The task is to find, among 14 point defects in crystals that contain gallium, a crystal with a maximum gap near the Fermi level of 0.67 eV, within 0.10 eV. Each candidate is calculated in turn with r2SCAN+D3(BJ) in the unnamed code. Earlier calculations give the distance to the site's neighbours of each candidate, listed below.

| candidate | crystal structure | defect | mean distance to neighbours (Å) |
|---|---|---|---|
| NbGaO4 | P2/c | Mo-doped, cell of 48 atoms | 1.98 |
| Sc2GaIn2N5 | Cm | S-doped, cell of 30 atoms | 2.49 |
| GaSe | P-6m2 | Li-doped, cell of 32 atoms | 2.60 |
| AlGa5In2Se8 | P3m1 | Si-doped, cell of 64 atoms | 2.39 |
| Ga3InSe4 | P3m1 | Al-doped, cell of 32 atoms | 2.44 |
| Ga2SbAs | Pmm2 | 8.33% Sn | 2.60 |
| GaBiTeO6 | P312 | Al-doped, cell of 54 atoms | 1.91 |
| GaInF6 | R-3 | Si-doped, cell of 32 atoms | 1.71 |
| Ga8Se5S3 | P3m1 | P-doped, cell of 48 atoms | 2.32 |
| GaSb | zinc blende | Ca-doped, cell of 32 atoms | 2.95 |
| GaIn3Se3S | P3m1 | Pb-doped, cell of 32 atoms | 2.83 |
| GaInP2 | R3m | Cd-doped, cell of 28 atoms | 2.50 |
| GaAs | zinc blende | In-doped, cell of 54 atoms | 2.57 |
| ZnGa2S4 | P-42m | Ag-doped, cell of 28 atoms | 2.46 |

For point defects in crystals that contain gallium, earlier results suggest a simple guide: a larger distance to the site's neighbours usually comes with a smaller maximum gap near the Fermi level.

The search begins with In-doped GaAs, which gives 1.00 eV.

That is too high, so the next candidate should have a larger distance to the site's neighbours: Li-doped GaSe, with 2.60 Å. It gives 0.62 eV.

Li-doped GaSe gives 0.62 eV, which meets the target of 0.67 eV. We needed two runs to get there.